The question is at which pressure the density of ZrO2 (fluorite) reaches 6.09 g/cm³, to within 0.01 g/cm³. We answer it by calculation with SevenNet-0 in SevenNet. It is worth stating the constraint explicitly: the only settings available for runs are 0, 2, 4 and 6 GPa.

The first run, at 0 GPa, gives 5.99 g/cm³. The value so far is too low. Since pressure raises the density, the next setting should lie on the side this indicates, and so we take 4 GPa, which gives 6.10 g/cm³. The result is close enough to the target of 6.09 g/cm³, and no further runs are needed.